We search 10 crystals that contain strontium for a crystal whose bulk modulus is 53.2 GPa to within 4.0 GPa. Each candidate is calculated separately with CHGNet 0.3.0, using the chgnet package.

From earlier calculations we already know the volume per atom of every candidate, as the following table shows.

| candidate | volume per atom (Å³) |
|---|---|
| Sr3TeO6 (R-3) | 15.513 |
| Sr2NbSnO6 (P4/mmm) | 13.803 |
| Sr2TiMnO6 (P4/mmm) | 11.962 |
| SrZrO3 (cubic perovskite) | 14.796 |
| Sr2ZrMnO6 (P4/mmm) | 13.333 |
| Sr2MnPbO6 (P-3m1) | 15.317 |
| SrNbO3 (cubic perovskite) | 13.659 |
| Sr3PbO (Pm-3m) | 28.423 |
| Sr3CoIrO6 (R-3c) | 13.902 |
| SrTiAl2O6 (P4/mmm) | 10.108 |

For crystals that contain strontium, earlier results suggest that the bulk modulus is mostly lower where the volume per atom is larger. We use this as a guide.

Starting with Sr2ZrMnO6, we obtain 134.1 GPa. Because the last result is too high, the next choice is Sr2MnPbO6, a crystal with a larger volume per atom (15.317 Å³). It gives 52.3 GPa. With this result inside the tolerance, the search stops here, after two runs.